Candidates come from a set of 9 crystals that contain cadmium, and AM05 calculations in SIESTA 5.4.2 give the effective electron mass of each in turn until one reaches 0.05 mₑ, within 0.01 mₑ. The following table lists the minimum direct gap for each candidate, taken from earlier calculations.

| candidate | structure | minimum direct gap (eV) |
|---|---|---|
| ZnCdPbSe3 | P3m1 | 1.519 |
| Al6Cd4SO12 | I-43m | 2.935 |
| CdSiAs2 | I-42d | 0.624 |
| AlCd2AgTe4 | I-42m | 0.982 |
| Cd2SeS | P-4m2 | 0.938 |
| AlCd2AuTe4 | I-42m | 0.494 |
| ZnCd3Te3Se | R3m | 0.532 |
| BeCd3Te2Se2 | P3m1 | 0.595 |
| MgCd2HgSe4 | Cm | 0.697 |

For crystals that contain cadmium, earlier results indicate that the minimum direct gap and the effective electron mass mostly rise together. The search therefore picks candidates by their minimum direct gap.

First, we calculate MgCd2HgSe4 and obtain 0.08 mₑ.

This is too high, so the next candidate has a smaller minimum direct gap: BeCd3Te2Se2, at 0.595 eV. It gives 0.09 mₑ.

The value for BeCd3Te2Se2 departs from the target instead of approaching it, so the minimum direct gap alone does not guide the search reliably. Further candidates follow. Since the value is too high, the next choice is AlCd2AuTe4, with a smaller minimum direct gap of 0.494 eV. The calculation returns 0.05 mₑ.

That identifies the crystal in question, which ends the search after three runs.